**Search over the biaxial strain in the (0001) plane for a target mean nearest-neighbour distance of Al4In3As4P3 (R3m)**

The aim is a mean nearest-neighbour distance of 2.451 Å for Al4In3As4P3 (R3m), within 0.001 Å. The biaxial strain in the (0001) plane required is searched for with PET-OMAD-S+D3(BJ) in UPET. Calculations are available for -1.6, -0.8, 0, +0.8 and +1.6 % only.

A first run at +0.8 % gives 2.463 Å. So far the value is too high. 0 % is tried next, since stretching a crystal usually moves its atoms apart. It gives 2.457 Å.

From the last two runs, a straight line suggests about -0.80 %. The closest setting available is -0.8 %, which yields 2.451 Å. The target is thus met within the tolerance after three runs.